### Screening crystals that contain oxygen for a given band gap

Using SIESTA 5.4.2 with vdW-DF-C09, we calculate the band gap of 11 crystals that contain oxygen one by one until one comes to 1.078 eV, within 0.200 eV. Earlier calculations give the formation energy of each candidate:

```
candidate,formation energy (eV/atom)
Ba2HfTiO6 (Fm-3m),-3.62
MgSnO2 (P4mm),-1.97
Lu2O3 (P-3m1),-3.79
VInO4 (Cmmm),-2.10
AgIO4 (I-42m),0.03
MnFeBi2O6 (R-3),-1.52
VWO4 (P-6m2),-2.29
SrHfO3 (I4/mcm),-3.81
WO3 (Cmcm),-2.32
Sr3CaZn2W2O12 (P1),-2.90
Hf2SiGeO8 (C2/m),-3.00
```

The choice is guided by earlier results for crystals that contain oxygen: where the formation energy is higher, the band gap is mostly smaller. We begin with VInO4, which gives 0.547 eV. The result falls short of the target. We move to a lower formation energy and take WO3 (-2.32 eV/atom), which yields 1.087 eV. This crystal falls within the tolerance and is therefore the match. The search took two runs.